**Matching a desired band gap among crystals of space group P-3m1**

Among 14 crystals of space group P-3m1, the search looks for one whose band gap comes to 1.76 eV, give or take 0.30 eV, calculating candidates one by one with HSE03 in VASP. All values refer to crystal structures that were relaxed beforehand with r2SCAN. The mean atomic mass of all candidates is already available and is shown below.

```
candidate	mean atomic mass (u)
K3NaTe2O8	37.4
NaAg3C2O6	38.9
FePdTe2	104.4
Al7InAs8	56.4
BaCd2P2	84.8
BaCd2Sb2	121.1
K2IrF6	42.7
Al7InN8	26.0
K2RhF6	32.8
BaCd2As2	102.4
Al7InP8	34.5
Zr2As2S	72.9
K2GeF6	29.4
K2TiF6	26.7
```

In earlier calculations on crystals of space group P-3m1, a higher mean atomic mass has mostly been accompanied by a smaller band gap, which gives the search a sensible direction.

The first candidate is BaCd2As2, and its band gap comes out at 0.79 eV. The result falls short, which calls for a crystal with a lower mean atomic mass. The choice falls on BaCd2P2, at 84.8 u, and the calculation gives 1.34 eV. A linear estimate places the target at a mean atomic mass of around 71.4 u, so the next candidate is Zr2As2S, whose mean atomic mass is 72.9 u. It gives 0.83 eV. The result for Zr2As2S moved away from the target, against the rule of thumb, so the mean atomic mass is evidently not all that counts. The search goes on. Being too low, the result points towards a lower mean atomic mass, so Al7InAs8 is tried next. Its mean atomic mass is 56.4 u, and it yields 0.00 eV. Al7InAs8 breaks the rule of thumb by moving away from the target, so more than the mean atomic mass must be at work. The search continues nonetheless. Being too low, the result points towards a lower mean atomic mass, so K2RhF6 is tried next. Its mean atomic mass is 32.8 u, and it yields 1.76 eV. This result is close enough to the target of 1.76 eV, which makes this crystal the one sought.